Which of 13 crystals of four elements has an effective electron mass of 0.57 mₑ, within 0.05 mₑ? We calculate the effective electron mass one candidate at a time with PBEsol in the unnamed code. Known values of the band gap, from earlier calculations, are as follows:

```json
[
  {"candidate": "TaPb2BiO6 (I4/m)", "band gap (eV)": 1.3},
  {"candidate": "Cs2LiSbI6 (Fm-3m)", "band gap (eV)": 1.7},
  {"candidate": "Ba2SiGeN4 (I-4)", "band gap (eV)": 2.4},
  {"candidate": "ZnCd3Se2S2 (Cmm2)", "band gap (eV)": 0.8},
  {"candidate": "Si3GeSn4O16 (Immm)", "band gap (eV)": 1.8},
  {"candidate": "Zn2CdHgS4 (Pm)", "band gap (eV)": 0.8},
  {"candidate": "Ta3NbGa4O16 (I-42m)", "band gap (eV)": 2.1},
  {"candidate": "Al2InB2N5 (R3m)", "band gap (eV)": 1.0},
  {"candidate": "Mg2ZrHfO6 (Fm-3m)", "band gap (eV)": 0.8},
  {"candidate": "Y2Sc2InN5 (C2/m)", "band gap (eV)": 0.7},
  {"candidate": "BaNa2SiSe4 (I-42m)", "band gap (eV)": 2.2},
  {"candidate": "Mg2AlAgSe4 (I-42m)", "band gap (eV)": 1.7},
  {"candidate": "YScV2O8 (I-4)", "band gap (eV)": 2.5}
]
```

Among crystals of four elements, a larger band gap has mostly gone with a larger effective electron mass in earlier results, and the search uses this as a guide.

The calculation for ZnCd3Se2S2, the first candidate, yields an effective electron mass of 0.09 mₑ. Too low. The next choice is TaPb2BiO6, whose band gap of 1.3 eV is larger, and its result is 0.39 mₑ. This is too low, so the next candidate has a larger band gap: Cs2LiSbI6, with 1.7 eV. It gives 0.33 mₑ. Against the rule of thumb, Cs2LiSbI6 took the value further from the target. The band gap alone does not decide the outcome, and we go on. Since the value is below the target, we turn to Ta3NbGa4O16, with a larger band gap of 2.1 eV. It returns 0.56 mₑ. That meets the target of 0.57 mₑ within the tolerance. The search ends here, after four runs.